Setting the lattice parameter c of ScGaN2 (R-3m) through the choice of share of N replaced by Si

Task: find the share of N replaced by Si at which ScGaN2 (R-3m) has a lattice parameter c of 17.31 Å ± 0.10 Å, using PET-OMat-S in UPET. Runs can be done only at 0, 7.14, 12.5 and 25 %.

The first run, at 7.14 %, gives 15.20 Å.

The value falls short of the target. To find the direction, a second run is made at 0 %. It gives 14.96 Å.

Wrong direction. The run at 12.5 %, on the opposite side, gives 15.30 Å.

The target is still not reached after a step in the right direction, so the next run is at 25 %: 17.26 Å.

The result is close enough to 17.31 Å, and the search ends here.